Which of the films that contain oxygen has the wanted electron affinity

The task: among 9 films that contain oxygen, find one with an electron affinity of 4.25 eV, give or take 0.08 eV. Each candidate is calculated separately with revPBE, using SIESTA.

For each candidate, the band gap is known from earlier calculations and is shown in the table.

```
candidate      crystal structure                    film  band gap (eV)
TiO2(001)                   C2/m                  12.5 Å            2.5
TiSnO4(010)                    –  10 Å, O at the surface            1.4
Ag6SO2(111)                    –   8 Å, S at the surface            0.9
Nb2O5(100)                  C2/m                  12.9 Å            1.4
Ag6SeO2(111)                   –  8 Å, Se at the surface            0.9
HfGeO4(10-10)             P6_3mc                   5.2 Å            1.2
Ag2O(111)                      –   8 Å, O at the surface            0.7
NaBiO2(001)                 C2/c                   9.6 Å            1.8
HfO2(100)               P4_2/nmc                   9.0 Å            3.2
```

To choose the next candidate, we use a trend from earlier results for films that contain oxygen: where the band gap is larger, the electron affinity is mostly smaller.

1. We start with Ag6SO2(111), which gives 4.46 eV.
2. That's above the target. Next is HfGeO4(10-10), whose band gap is larger at 1.2 eV, and it gives 4.20 eV.

That matches the target of 4.25 eV, so the search ends with this crystal.